**Exercise: adjusting the strain along [11-20] under uniaxial stress to set the electronic permittivity of Si4SnC5 (P3m1)**

Using VASP with PBEsol, we search for the strain along [11-20] under uniaxial stress at which the electronic permittivity of Si4SnC5 (P3m1) equals 7.750 within 0.007. The runs are restricted to 0, +1.5, +3 and +4.5 %, and no other settings can be used.

The first run, at 0 %, gives 7.675.

At the extreme setting the value is too low. With no setting further out to try, the search has to continue on the opposite side, and +3 % is the next candidate. Its result is 7.750. This result is close enough to the target, so no further runs are needed.